# Biaxial strain in the (001) plane and the minimum direct gap of MgSnO2 (Imma): locating a target value

The task is to find the biaxial strain in the (001) plane at which MgSnO2 (Imma) has a minimum direct gap of 2.310 eV. A deviation of 0.010 eV is allowed. Each run is a calculation with r2SCAN, done in VASP 6.6.1. The atomic positions and cells had already been relaxed with rev-vdW-DF2. The allowed settings are 0, +1, +2 and +3 %. We cannot run a calculation at any other setting.

First, a run at +1 %. This gives 2.286 eV. This is too low. One run does not show which way to go. So a second run is made at +3 %. It gives 2.059 eV.

The last step went the wrong way. So the next run is at 0 %, on the other side. It gives 2.312 eV. This meets the target of 2.310 eV within the tolerance. The search took three runs.